# Matching a target minimum direct gap among crystals that contain magnesium

Among 11 crystals that contain magnesium, a crystal with a minimum direct gap of 4.22 eV, within 0.20 eV, was sought. Candidates were calculated one after another with r2SCAN in VASP 6.6.1.

Earlier calculations had already given the mean nearest-neighbour distance of every candidate. These values were as follows.

| candidate | structure | mean nearest-neighbour distance (Å) |
|---|---|---|
| MgIn2O4 | spinel | 2.073 |
| K2BaMgP2O8 | P-3m1 | 1.827 |
| MgCuAgSiS4 | I-4 | 2.251 |
| MgTiO3 | R3c | 1.895 |
| MgCdC2S6 | R-3 | 1.893 |
| BaMgC2O6 | R-3m | 1.529 |
| Mg3TeC | Pm-3m | 2.419 |
| RbKMg2F6 | Fm-3m | 2.172 |
| MgTi2ZnO6 | C2/c | 1.855 |
| Mg3ZnO4 | Cmmm | 2.096 |
| Mg4CBr4 | I4/mmm | 2.575 |

Earlier results for crystals that contain magnesium had shown that those with a larger mean nearest-neighbour distance mostly had a smaller minimum direct gap. This guided the choice of candidates. K2BaMgP2O8 was calculated first and gave 6.45 eV. Since the value was above the target, the search moved to a larger mean nearest-neighbour distance with MgIn2O4, at 2.073 Å, which gave 2.58 eV. A straight line through the last two results put the target at a mean nearest-neighbour distance of about 1.969 Å. Of the remaining candidates, MgTiO3 (1.895 Å) came nearest and gave 4.01 eV. Following a straight line through the two latest results, the target lay at a mean nearest-neighbour distance of about 1.869 Å. MgTi2ZnO6, at 1.855 Å, was the nearest of those left and gave 4.08 eV. With this result, the crystal that had been sought was found after four runs.